Using PET-OMat-S in UPET 0.3.1, we calculate the maximum zone-centre phonon frequency without LO shift of 13 crystals that contain antimony one at a time until one lies within 10.0 cm⁻¹ of 162.1 cm⁻¹. Previous calculations provide the mean nearest-neighbour distance of each candidate. The table lists them.

```
candidate           mean nearest-neighbour distance (Å)
Y2Pt2BiSb (R3m)                                  2.8602
Li2NbSbO6 (R-3)                                  1.9869
HfFe2MoSb2 (R3m)                                 2.4973
In8Sb3As5 (Pmm2)                                 2.7244
Al2In3Sb4As (R3m)                                2.7303
ZnCdSb4 (F222)                                   2.8020
ScGeSbS4 (Cmme)                                  2.6458
Sr2NbSbO6 (P4/mmm)                               2.2351
Ga2InSb3 (P3m1)                                  2.7205
Ga5SbAs4 (R3m)                                   2.5058
CoSb3 (Im-3)                                     2.5405
Al2In5Sb2P5 (R3m)                                2.5345
WMoSb2 (P-6m2)                                   2.7421
```

Within crystals that contain antimony, earlier results show that the maximum zone-centre phonon frequency without LO shift is mostly lower when the mean nearest-neighbour distance is larger. Candidates are chosen with this in mind.

We start with Sr2NbSbO6 and obtain a maximum zone-centre phonon frequency without LO shift of 509.1 cm⁻¹. Since the value is above the target, the next choice is Ga2InSb3, whose mean nearest-neighbour distance is larger at 2.7205 Å. The result is 200.7 cm⁻¹. A straight line through the last two results puts the target at a mean nearest-neighbour distance of about 2.7813 Å. Of those left, ZnCdSb4 comes nearest (2.8020 Å), and it gives 159.6 cm⁻¹. The result matches the target of 162.1 cm⁻¹, so this is the crystal sought. The search ends after three runs.